Finding a crystal with a chosen gap between filled and empty levels among phosphorus-doped crystals that contain nitrogen

Among 12 phosphorus-doped crystals that contain nitrogen, one with a gap between filled and empty levels of 2.1 eV is wanted, to within 0.1 eV. The gap between filled and empty levels is obtained for each candidate in turn with PBEsol, using VASP 6.6.1. The following table lists the change in volume per atom of the candidates, drawn from calculations carried out earlier.

\begin{tabular}{lrrr}
\hline
candidate & crystal structure & defect & change in volume (\%) \\
\hline
ScAl5N6 & C2/m & P-doped, cell of 36 atoms & 5.15 \\
Ga2InN3 & R3 & P-doped, cell of 24 atoms & 4.83 \\
AlGa2N3 & I-4m2 & P-doped, cell of 30 atoms & 4.11 \\
Cu3N & ReO3 type & P-doped, cell of 32 atoms & 1.53 \\
SiGeN2O & Cm & P-doped, cell of 30 atoms & 2.59 \\
AlGa5N6 & R3 & P-doped, cell of 48 atoms & 2.63 \\
GaInN2 & P3m1 & P-doped, cell of 36 atoms & 3.22 \\
Ga3InN4 & P3m1 & P-doped, cell of 32 atoms & 3.68 \\
GaN & zinc blende & P-doped, cell of 32 atoms & 3.93 \\
Mg3MoN4 & Pmn2\_1 & P-doped, cell of 32 atoms & 4.00 \\
Si2N2O & Cmc2\_1 & P-doped, cell of 30 atoms & 1.99 \\
Hf2SN2 & P6\_3/mmc & P-doped, cell of 30 atoms & 0.20 \\
\hline
\end{tabular}

Previous work on phosphorus-doped crystals that contain nitrogen shows that a larger change in volume per atom usually goes with a larger gap between filled and empty levels. Within phosphorus-doped crystals that contain nitrogen, this serves as a guide when choosing which candidate to calculate.

1. Beginning with P-doped SiGeN2O, the result is 0.9 eV.
2. The value is too low. A crystal with a larger change in volume per atom is taken next, P-doped AlGa2N3 (4.11 %), and gives 2.1 eV.

With 2.1 eV, P-doped AlGa2N3 meets the target of 2.1 eV, after two runs.